We search 15 crystals of space group R-3m for one whose Debye temperature equals 582.60 K within 20.00 K. Each candidate in turn gets a calculation with PBEsol in VASP. Earlier calculations give the volume per atom of each candidate, as the following table lists.

<table>
<tr><th>candidate</th><th>volume per atom (Å³)</th></tr>
<tr><td>MgHf2B6</td><td>9.69</td></tr>
<tr><td>NaInTe2</td><td>29.66</td></tr>
<tr><td>CsBiSe2</td><td>33.11</td></tr>
<tr><td>YHfN2</td><td>12.57</td></tr>
<tr><td>Ba2CuIO2</td><td>26.83</td></tr>
<tr><td>AgSbTe2</td><td>26.95</td></tr>
<tr><td>ScAl2GaN4</td><td>9.31</td></tr>
<tr><td>CsYS2</td><td>27.99</td></tr>
<tr><td>Li4IN</td><td>15.25</td></tr>
<tr><td>MgPbS2</td><td>21.50</td></tr>
<tr><td>Y2ScAlN4</td><td>12.01</td></tr>
<tr><td>Y2ScInN4</td><td>13.06</td></tr>
<tr><td>KClF2</td><td>17.36</td></tr>
<tr><td>Sr2BrN</td><td>23.88</td></tr>
<tr><td>Y2ScGaN4</td><td>12.26</td></tr>
</table>

Earlier results for crystals of space group R-3m show that those with a larger volume per atom mostly have a lower Debye temperature, and this guides the choice of the next candidate.

The search starts with AgSbTe2, whose Debye temperature comes out as 189.85 K. Too low, so we pick a crystal with a smaller volume per atom, namely YHfN2 at 12.57 Å³. It yields 584.18 K. This crystal is therefore the one the search looks for.